This search looked for the pressure at which BN (wurtzite) had a minimum direct gap of 8.37 eV, within 0.01 eV. All runs used PW91 in ABINIT 10.8.3. Only the settings 0, 3, 6 and 9 GPa were accessible to the calculations.

A first run was made at 0 GPa. It gave 8.26 eV. The first result, obtained at the end of the available range, was too low. Only one direction was left to search, and 3 GPa was tried next. It gave 8.30 eV.

The last two runs, joined by a straight line, pointed to about 8.2 GPa. The next run was therefore made at 9 GPa, the nearest available setting, and gave 8.37 eV. The value fell within the tolerance around the target of 8.37 eV, which ended the search.